# The effective hole mass of crystals that contain sulfur and the search for a match

Which of 11 crystals that contain sulfur has an effective hole mass of 0.36 mₑ, within 0.02 mₑ? We calculate the effective hole mass for one candidate at a time, with PBE in VASP.

Past calculations have worked out the minimum direct gap for each of these crystals. The table below collects them.

| candidate | structure | minimum direct gap (eV) |
|---|---|---|
| Cd6SeS5 | P3m1 | 0.7 |
| Mg5TeS4 | I-4m2 | 1.9 |
| BeS | zinc blende | 5.6 |
| Mg3Hg3Se5S | Cm | 0.3 |
| LiBS2 | R3m | 1.1 |
| Zn5SnS6 | P3m1 | 1.0 |
| Ge4SN4O | Cm | 2.3 |
| Cd3HgS4 | Cm | 0.6 |
| ZnCd3S4 | P-43m | 1.2 |
| Mg3CdTe3S | Pmm2 | 1.5 |
| Sc2GaInS6 | P-3m1 | 0.4 |

The choice follows a trend seen in earlier results for crystals that contain sulfur. In these crystals, the effective hole mass mostly rises with the minimum direct gap. A larger minimum direct gap usually means a larger effective hole mass. Mg3Hg3Se5S comes first. It gives 0.14 mₑ. The result is below the target. We turn to a crystal with a larger minimum direct gap: Zn5SnS6, at 1.0 eV. Its result is 0.56 mₑ. A linear estimate puts the ideal minimum direct gap at about 0.7 eV. Among those left, Cd6SeS5 is nearest with 0.7 eV. It gives 0.36 mₑ. This is the crystal the search was looking for.